Which of the crystals with the Heusler structure has the wanted Debye temperature

The task is to find, among 12 crystals with the Heusler structure, a crystal with a Debye temperature of 248.87 K, give or take 9.00 K. We compute the candidates one by one with SevenNet-l3i5 in SevenNet.

Each candidate's mean atomic mass is given here:

| candidate | mean atomic mass (u) |
|---|---|
| TaAgRu2 | 122.74 |
| LuYCu2 | 97.74 |
| MnAlFe2 | 48.40 |
| TaFe2W | 119.12 |
| TiAlRu2 | 69.25 |
| CoRu2Sn | 94.95 |
| VAlFe2 | 47.40 |
| TiTaFe2 | 85.13 |
| FeRu2Bi | 116.74 |
| Ni2WSn | 104.98 |
| Ru2SiAs | 76.29 |
| ErYCu2 | 95.81 |

We use a trend from earlier results for crystals with the Heusler structure: where the mean atomic mass is higher, the Debye temperature is mostly lower.

First candidate: ErYCu2, with 219.06 K.

Since the result is too low, the next candidate has a lower mean atomic mass: TiTaFe2, at 85.13 u, giving 295.98 K.

The linear estimate is a mean atomic mass of about 91.67 u. The closest remaining candidate is CoRu2Sn, at 94.95 u, which gives 254.34 K.

This crystal fits, and the search is done after three runs.